**Screening films with (110) faces by electron affinity**

Task: find, among 13 films with (110) faces, a crystal whose electron affinity is 4.23 eV (tolerance 0.04 eV). Method: HSE06@PBE, program: GPAW 26.7.0, one candidate per run. The geometries come from an earlier relaxation with PBEsol. The table gives the band gap of the candidates, taken from earlier calculations.

\begin{tabular}{lrrr}
\hline
candidate & crystal structure & film & band gap (eV) \\
\hline
AlGaInAs3(110) & C222\_1 & 16.5 Å & 0.8 \\
MgSe(110) & zinc blende & 12.6 Å & 3.7 \\
Rb4HCl3(110) & P4/mmm & 6.5 Å & 3.9 \\
CdTe(110) & zinc blende & 13.8 Å & 2.0 \\
AlSb(110) & – & 9 Å, Sb at the surface & 1.2 \\
Hf3Sn3Se2S10(110) & – & 8 Å, Se at the surface & 1.6 \\
In2AsP(110) & I-42d & 8.4 Å & 1.6 \\
ZnSnP2(110) & I-42d & 7.9 Å & 1.3 \\
SiGe2Sn(110) & I-42d & 8.2 Å, H-capped & 1.7 \\
ZnCdTe2(110) & – & 9 Å, Te at the surface & 2.4 \\
AgCl(110) & rock salt & 21.2 Å & 2.4 \\
GaN(110) & zinc blende & 4.9 Å & 2.4 \\
ZnSe(110) & zinc blende & 11.9 Å & 2.7 \\
\hline
\end{tabular}

Within films with (110) faces, earlier results show that candidates with a larger band gap mostly have a smaller electron affinity. The next candidate is chosen accordingly. We start with SiGe2Sn(110). The result is 3.16 eV. To raise the result, AlGaInAs3(110) is taken next, with a smaller band gap of 0.8 eV. It gives 4.19 eV. The tolerance is met, and the search ends with this crystal.